Our goal here is a Fermi velocity of 7.134 ×10⁵ m/s for Cu3Pt (C2/m), within 0.010 ×10⁵ m/s. We vary the biaxial strain in the (100) plane and calculate each setting with r2SCAN in GPAW 26.7.0. Here the calculations cover -2.25, -1.5, -0.75 and 0 % and no other settings.

At 0 %, our first calculation gives 7.245 ×10⁵ m/s. Starting at an end of the range, we get a value that is too high. That leaves one direction to search in. -0.75 % comes next and gives 7.141 ×10⁵ m/s. This one lands close enough to 7.134 ×10⁵ m/s, inside the tolerance, and the search ends.